Calculations with SCAN in GPAW were used to find which of 11 crystals with the cubic perovskite structure has an effective electron mass of 0.489 mₑ, within 0.010 mₑ. We calculated one candidate at a time.

For each candidate, the band gap has been calculated previously. The values are collected below.

```
candidate,band gap (eV)
KPbBr3,1.843
HfGeO3,1.662
CsGeBr3,0.667
CsSnBr3,0.668
KTaO3,2.586
HfSnO3,2.120
CsPbI3,1.512
CsCdF3,3.974
KPbCl3,2.257
SrHfO3,4.297
HfPbO3,2.780
```

Earlier results for crystals with the cubic perovskite structure show that those with a larger band gap mostly have a larger effective electron mass. This trend guides the choice of candidates. We started with HfSnO3, which gave 0.264 mₑ. Since the value was below the target, we chose a crystal with a larger band gap. The choice was SrHfO3, at 4.297 eV, which gave 0.484 mₑ. It is therefore the crystal that was looked for. The search required two runs.